**Searching point defects in crystals that contain sulfur for a wanted change in volume per atom**

Out of 9 point defects in crystals that contain sulfur, we want the one with a change in volume per atom of 3.6 %, within 0.1 %. Calculations use r2SCAN+D3(BJ) in VASP and treat one candidate at a time. The table below lists the distance to the site's neighbours for each candidate, taken from earlier calculations.

| candidate | crystal structure | defect | mean distance to neighbours (Å) |
|---|---|---|---|
| GeS2 | P4_2/nmc | Si-doped, cell of 24 atoms | 2.149 |
| W4Te2Se3S3 | P3m1 | Bi-doped, cell of 36 atoms | 2.894 |
| Hf2TeSe2S | P3m1 | P-doped, cell of 24 atoms | 2.524 |
| ZrHf2Se4S2 | Cm | Cl-doped, cell of 27 atoms | 2.697 |
| HfPtSe2S2 | Pm | Br-doped, cell of 24 atoms | 2.846 |
| Ga8Se5S3 | P3m1 | 4.17% Si | 2.368 |
| TiS3 | P2_1/m | Te-doped, cell of 32 atoms | 2.369 |
| Pt3Te2Se2S2 | P3m1 | As-doped, cell of 36 atoms | 2.521 |
| HfTeS | P3m1 | I-doped, cell of 27 atoms | 2.956 |

Previous results for point defects in crystals that contain sulfur indicate that the change in volume per atom is mostly larger when the distance to the site's neighbours is larger. That helps us choose among the candidates.

Our first candidate, Br-doped HfPtSe2S2, gives 0.8 %.

With the value too low, the next choice is I-doped HfTeS, which has a larger distance to the site's neighbours of 2.956 Å and gives 3.6 %.

So this is the crystal we were looking for.